Problem: which of 12 crystals of four elements has a maximum zone-centre phonon frequency without LO shift of 618 cm⁻¹, within 20 cm⁻¹? We calculate the maximum zone-centre phonon frequency without LO shift one candidate at a time, with PET-OMAD-S in UPET.

Earlier calculations give the mean nearest-neighbour distance of each candidate. The table below lists these values.

\begin{tabular}{lr}
\hline
candidate & mean nearest-neighbour distance (Å) \\
\hline
Si2GeSn3N8 (Pm) & 1.84 \\
TaW4Si9Ge (I4mm) & 2.61 \\
Ba2YNbO6 (Fm-3m) & 2.21 \\
AlTlHgTe4 (I-4) & 2.70 \\
In2CuAsTe2 (I-4m2) & 2.60 \\
BaGaCuP2 (I-4m2) & 2.60 \\
Hf2NbMoN4 (P-6m2) & 2.19 \\
MgGeAsP (R3m) & 2.42 \\
BiSbTe2S (Cm) & 2.89 \\
Ga4InSb3As2 (R3m) & 2.57 \\
HfAlRu3N3 (P-6m2) & 2.14 \\
ZrSi3Ge3C (P3m1) & 2.23 \\
\hline
\end{tabular}

Among crystals of four elements, a larger mean nearest-neighbour distance mostly goes with a lower maximum zone-centre phonon frequency without LO shift. This is known from earlier results. It helps us choose the next candidate.

The first candidate is BiSbTe2S. Its maximum zone-centre phonon frequency without LO shift comes out as 217 cm⁻¹.

Too low. Next comes MgGeAsP, with a smaller mean nearest-neighbour distance of 2.42 Å. It yields 337 cm⁻¹.

The result falls short of the target. The next candidate should have a smaller mean nearest-neighbour distance. We take HfAlRu3N3, whose mean nearest-neighbour distance is 2.14 Å, and obtain 637 cm⁻¹.

That is close enough to 618 cm⁻¹. This crystal is our answer.